Search over pressure for a chosen lattice parameter c of CaZn2As2 (P-3m1)

Using PET-OMAD-S+D3(BJ) in UPET, I searched for the pressure at which CaZn2As2 (P-3m1) has a lattice parameter c of 6.7739 Å, to within 0.0100 Å. The available runs cover 0, 2, 4 and 6 GPa and nothing in between.

At 6 GPa the result is 6.5719 Å.

With the value too low, I used what is known from physics: pressure usually shortens the lattice parameters. That pointed me to 4 GPa, and the run gave 6.6323 Å.

From a straight line through the last two runs I expect the target near -0.7 GPa, so I go to 0 GPa, the closest available. The result is 6.7796 Å.

That is close enough, so no further runs were needed.